Goal: find the biaxial strain in the (0001) plane at which the band gap of BN (P-6m2) equals 5.39 eV to within 0.01 eV. Method: HSE06@PBE calculations in GPAW 26.7.0. Before these calculations, the structures had been relaxed with r2SCAN+rVV10, which is a different method. Runs can be done at 0, +1.5, +3 and +4.5 %, and at no other setting.

The first run, at 0 %, gives 5.65 eV. The result of the first run, made at the edge of the range of settings, was above the target. This leaves settings on one side only. Of these, +3 % is run next, with the result 5.47 eV. A straight line through the last two runs reaches the target at about +4.3 %. The nearest available setting is +4.5 %, and it gives 5.39 eV. This result is within the tolerance, and the search ends after three runs.

For reference, the runs described so far are given below in the order of calculation.

```
strain (%),band gap (eV)
0,5.65
3,5.47
4.5,5.39
```